To find which of 14 crystals of space group Amm2 comes within 0.03 Å of a mean nearest-neighbour distance of 2.47 Å, I ran PBE in VASP for one candidate at a time. Each candidate's mean atomic mass is known beforehand and listed here.

| candidate | mean atomic mass (u) |
|---|---|
| SnPbSO2 | 78 |
| Ta2VCN2 | 75 |
| Zr2ZnNi2Ge | 73 |
| Be3CoO4 | 19 |
| Cu3AgO8 | 36 |
| ZrTaSi2 | 82 |
| Ni5CuSb2 | 75 |
| SrHfO3 | 63 |
| CaZn3O4 | 38 |
| Ca2ZrTiO6 | 32 |
| Al4BiP3 | 51 |
| ZrTiPb2O6 | 65 |
| Si5GeSnC | 43 |
| CaSnSeO2 | 54 |

Among crystals of space group Amm2, a higher mean atomic mass has mostly gone with a larger mean nearest-neighbour distance in earlier results. That guided the choice here. For ZrTiPb2O6, the first candidate, the result is 2.03 Å. Too low. I moved to a higher mean atomic mass with ZrTaSi2 (82 u), which gives 2.65 Å. The linear estimate from the last two results is a mean atomic mass of about 77 u. The closest remaining candidate is SnPbSO2, at 78 u, giving 2.31 Å. After three runs, I have stopped the search with nothing found. The results and the search rule put the mean atomic mass of the wanted crystal between 78 u and 82 u, with 2.47 Å as the aim, but no candidate left untried lies in that interval. The closest was SnPbSO2, with 2.31 Å.